We want to find the pressure at which Li4AgBr5 (I4/mmm) has a volume per atom of 21.524 Å³, within 0.070 Å³. The runs are done with PBE in ABINIT 10.8.3. Keep in mind that calculations are available only at 0, 0.5, 1 and 2 GPa, so the answer has to be one of these settings.

We start at 0 GPa and obtain 22.206 Å³. So far the result is too high. Recall that pressure lowers the volume per atom. Following that, we try 0.5 GPa next and obtain 21.831 Å³. Drawing a straight line through the last two results, we expect the target at about 0.91 GPa. The nearest setting we can use is 1 GPa, and it gives 21.489 Å³. That is within the tolerance, which ends the search after three runs.